Sought: the pressure that gives CsGeBr3 (cubic perovskite) a shortest interatomic distance of 2.26 Å, within 0.02 Å. All runs were made with PBE in the unnamed plane-wave code. No settings other than -1, 0, 1.8, 4.2, 9, 18, 30, 45 and 60 GPa were considered in the calculations.

The first run, at 1.8 GPa, gives 2.74 Å. The next run used 30 GPa, which gave 2.40 Å. This setting was chosen on the side indicated by physics, since pressure usually brings the atoms closer together and the preceding value was too high. The last two runs, joined by a straight line, place the target at about 41.6 GPa. At 45 GPa, the nearest setting available, 2.32 Å is obtained. A linear estimate through the last two results gives about 56.2 GPa. The closest available setting, 60 GPa, is used next and yields 2.27 Å. This value lies within the tolerance, so the search was concluded after four runs.